Using GPAW and PBE, a series of runs was performed on PbS (rock salt) to locate the share of S replaced by Te at which its Debye temperature equals 174.26 K within 2.00 K. The setting may take the values 0, 25, 50, 75 and 100 % and no others.

Starting at 0 %, the calculation returns 220.84 K. The value from the first run, taken at an end of the range, was too high. Since the search cannot go further in that direction, it proceeds to 25 %, where the value is 204.14 K. A straight line through the last two runs reaches the target at about 70 %. The nearest available setting, 75 %, gives 182.08 K. According to a straight line through the last two values, the target should be met at roughly 93 %. The run at 100 %, the nearest setting available, gives 174.97 K. This agrees with the target of 174.26 K within the tolerance, and the search ends after four runs.